# Searching films with (10-10) faces for a given work function

This search runs through 12 films with (10-10) faces one by one. It stops at a work function of 4.862 eV, within 0.030 eV. All calculations use PBEsol in VASP 6.6.1. The mean nearest-neighbour distance of every candidate is known from earlier calculations. It is listed below.

<table>
<tr><th>candidate</th><th>crystal structure</th><th>film</th><th>mean nearest-neighbour distance (Å)</th></tr>
<tr><td>V2WC3(10-10)</td><td>P-62c</td><td>4.3 Å</td><td>1.982</td></tr>
<tr><td>BaTaS3(10-10)</td><td>P6_3/mmc</td><td>11.8 Å</td><td>2.614</td></tr>
<tr><td>Si2C(10-10)</td><td>P-3m1</td><td>8.3 Å</td><td>1.873</td></tr>
<tr><td>CdAuSn2(10-10)</td><td>P-3m1</td><td>11.7 Å</td><td>2.786</td></tr>
<tr><td>NiAs(10-10)</td><td>NiAs type</td><td>15.6 Å</td><td>2.383</td></tr>
<tr><td>Ta5NbN6(10-10)</td><td>P-62m</td><td>4.5 Å</td><td>2.004</td></tr>
<tr><td>Al5Mo(10-10)</td><td>P6_322</td><td>8.5 Å</td><td>2.661</td></tr>
<tr><td>Mn3FeTe4(10-10)</td><td>P-3m1</td><td>7.1 Å</td><td>2.613</td></tr>
<tr><td>Ta2NbN3(10-10)</td><td>P-62m</td><td>18.0 Å</td><td>2.055</td></tr>
<tr><td>AlNi(10-10)</td><td>R-3m</td><td>7.0 Å</td><td>2.360</td></tr>
<tr><td>PdPtSi(10-10)</td><td>P-62m</td><td>22.2 Å</td><td>2.424</td></tr>
<tr><td>Mg4CuO5(10-10)</td><td>–</td><td>14 Å, Cu at the surface</td><td>1.925</td></tr>
</table>

Earlier results for films with (10-10) faces show a trend. Those with a larger mean nearest-neighbour distance mostly have a smaller work function. This guides the choice.

The search starts with Ta5NbN6(10-10). The result is 4.603 eV. This undershoots. The search turns to Si2C(10-10), whose mean nearest-neighbour distance is smaller at 1.873 Å. The result is 4.869 eV. Si2C(10-10) meets the target with 4.869 eV. The search took two runs.